**Value of biaxial strain in the (0001) plane giving a required density for Cs2O (R-3m)**

Which biaxial strain in the (0001) plane gives Cs2O (R-3m) a density of 4.639 g/cm³, within 0.008 g/cm³? This is determined with PBEsol in VASP 6.6.1. Runs are possible only at the following settings: -1, 0, +1 and +2 %.

Starting at -1 % gives 4.653 g/cm³.

The value so far is too high. Since stretching a crystal usually lowers its density, the next run uses +1 %, which gives 4.551 g/cm³.

Since the target falls between the results at -1 % and +1 %, the next run is at 0 %: 4.613 g/cm³.

The search ends without a match. The results for -1 % and 0 %, which are neighbours, bracket 4.639 g/cm³, yet both fall outside the tolerance. The closest is -1 % at 4.653 g/cm³, and linear interpolation puts the target near -0.7 %.